Here the goal is a band gap of 3.925 eV, to within 0.200 eV, among 12 crystals of space group C222. I did the calculations one by one with AM05 in VASP 6.6.1. I took the crystal structures from an earlier relaxation with PBE and did not relax them again. For each candidate I already had the mean atomic mass, shown in this table.

| candidate | mean atomic mass (u) |
|---|---|
| TiSn3O8 | 44 |
| TiSi2O6 | 22 |
| Si2GeS6 | 36 |
| AuHgPb8 | 206 |
| CdAuPb8 | 197 |
| Si2GeO6 | 25 |
| ZrSi2O6 | 27 |
| HfSi2O6 | 37 |
| Ti3SnO8 | 33 |
| Si2SnO6 | 30 |
| Sc4GeSnTe8 | 99 |
| Si2CO6 | 18 |

Earlier results for crystals of space group C222 suggest that the band gap is mostly smaller when the mean atomic mass is higher. That guided my choice.

The first run, on CdAuPb8, gives 0.000 eV. To bring the value up, Sc4GeSnTe8 is chosen for its lower mean atomic mass (99 u). Result: 0.244 eV. That is too low. The next candidate has a lower mean atomic mass. It is Si2CO6, at 18 u, and it gives 5.847 eV. The straight line through the last two points hits the target around a mean atomic mass of 46 u. TiSn3O8 is closest among the rest, with 44 u, and gives 2.403 eV. Fitting a straight line to the last two results, the target should be at a mean atomic mass of roughly 33 u. The closest remaining candidate is Ti3SnO8 (33 u), which gives 2.302 eV. That result for Ti3SnO8 goes against the trend, so the mean atomic mass alone doesn't decide it. I continued from this point. To bring the value up, TiSi2O6 is chosen for its lower mean atomic mass (22 u). Result: 4.042 eV. This is the one, and the search ends here.